Selecting from films that contain ruthenium by work function

We searched 9 films that contain ruthenium for one with a work function of 3.426 eV, to within 0.060 eV. Candidates were calculated one after the other with r2SCAN in the unnamed plane-wave code. For each candidate, the mean nearest-neighbour distance is already known from earlier calculations, as listed below.

<table>
<tr><th>candidate</th><th>crystal structure</th><th>film</th><th>mean nearest-neighbour distance (Å)</th></tr>
<tr><td>RuMo(11-20)</td><td>WC type</td><td>6.9 Å</td><td>2.5849</td></tr>
<tr><td>NiRuSi2(100)</td><td>Pmn2_1</td><td>6.0 Å</td><td>2.2826</td></tr>
<tr><td>Hf2Nb6Ru(101)</td><td>–</td><td>9 Å, Hf at the surface</td><td>2.7238</td></tr>
<tr><td>TiAl5Ru6(010)</td><td>Cmmm</td><td>19.0 Å</td><td>2.5731</td></tr>
<tr><td>NiRuSi4(101)</td><td>P4/mmm</td><td>9.5 Å</td><td>2.3267</td></tr>
<tr><td>Zr2Nb6Ru(101)</td><td>–</td><td>9 Å, Zr at the surface</td><td>2.7241</td></tr>
<tr><td>RuB2(100)</td><td>Pmmn</td><td>14.2 Å</td><td>1.9054</td></tr>
<tr><td>Al3CuRu2(101)</td><td>P4/mmm</td><td>11.4 Å</td><td>2.4975</td></tr>
<tr><td>NiRuGe2(001)</td><td>P2_1</td><td>14.2 Å</td><td>2.3877</td></tr>
</table>

The choice is guided by earlier results for films that contain ruthenium: those with a larger mean nearest-neighbour distance mostly have a smaller work function.

The search begins with NiRuGe2(001). Its work function is 4.550 eV. This is too high, so the next candidate should have a larger mean nearest-neighbour distance. We chose Zr2Nb6Ru(101), with a mean nearest-neighbour distance of 2.7241 Å, which gives 3.274 eV. Fitting a straight line to the last two results gives a mean nearest-neighbour distance of about 2.6840 Å for the target. The next candidate is Hf2Nb6Ru(101) (2.7238 Å), the nearest one remaining, which gives 3.423 eV. This crystal therefore meets the requirement, and no further candidates need to be calculated.